The volume per atom of Mg2ZnO3 (P-3m1) should come to 9.253 Å³, within 0.030 Å³. The biaxial strain in the (0001) plane that achieves this is sought with r2SCAN in VASP. Runs are possible only at -1.2, 0, +1.2 and +2.4 %.

At 0 %, the first result is 9.410 Å³.

Because stretching a crystal usually gives it more volume, a value that is too high calls for a move toward -1.2 %. There the result is 9.242 Å³. This lies within the tolerance. Done in two runs.